Here we search for the pressure that gives Be3AlBi2P (P-6m2) a lattice parameter a of 3.747 Å, within 0.007 Å. Each run is a calculation with PBE in GPAW. The available settings are 0, 2, 4 and 8 GPa, and runs can only be done at these values.

At 2 GPa, the first calculation gives 3.778 Å. The value so far is too high. Since pressure usually shortens the lattice parameters, the next run uses 4 GPa, and it gives 3.742 Å. That is close enough to the target of 3.747 Å, so the search stops here after two runs. An interpolation between the runs puts the exact value of 3.747 Å at about 3.72 GPa.